Task: among 11 crystals of space group P2_1/m, find one whose band gap is 1.162 eV, within 0.060 eV. The band gap comes from HSE06 calculations in VASP, done one at a time. Before these calculations, the structures had been relaxed with PBE+D3(BJ). The candidates and their known mean atomic masses are as follows.

```
candidate	mean atomic mass (u)
BiSbSe2I2	123.75
BiSbTe3	142.71
WMoTe4	131.70
HfS3	68.67
Bi2TeSeS	131.32
Cu2BiSbS4	73.26
HfTiN2Cl2	54.21
Cu2BiSbO4	65.23
Cu2BiSbTe4	121.03
BiSbSe2Br2	108.08
SnSeS	76.58
```

In crystals of space group P2_1/m, as earlier results show, the band gap mostly falls as the mean atomic mass rises: a higher mean atomic mass goes with a smaller band gap. This guides the search. First comes BiSbSe2I2, with a band gap of 1.851 eV. That is too high, so the next candidate has a higher mean atomic mass: WMoTe4, with 131.70 u. It gives 0.000 eV. A straight line through the last two results puts the target at a mean atomic mass of about 126.71 u. Of the remaining candidates, Bi2TeSeS comes nearest, with 131.32 u, and gives 0.589 eV. No match was found. Judging by the results so far and the rule behind the search, the mean atomic mass of the wanted crystal should lie between 123.75 u and 131.32 u. No candidate left to try has a mean atomic mass in that interval. The closest was Bi2TeSeS, at 0.589 eV.